**Adjustment of biaxial strain in the (001) plane to reach the required minimum direct gap of Si2GeN4 (Pm)**

For Si2GeN4 (Pm), the biaxial strain in the (001) plane was sought at which the minimum direct gap equalled 3.98 eV to within 0.02 eV. All runs used GFN1-xTB in tblite 0.8.0. No runs could be made outside the settings 0, +1, +2 and +3 %.

The search started at 0 %, which gave 4.17 eV. The search started from an end setting, where the value was found to be too high. This left settings on one side only. +1 % followed and yielded 4.10 eV. A straight line through the last two runs reached the target at about +2.7 %. The nearest available setting was +3 %, which gave 3.83 eV. A linear estimate from the last two results put the target at about +1.9 %. The run was made at +2 %, the closest setting, and gave 3.98 eV. That value lay within the tolerance, and the search was closed.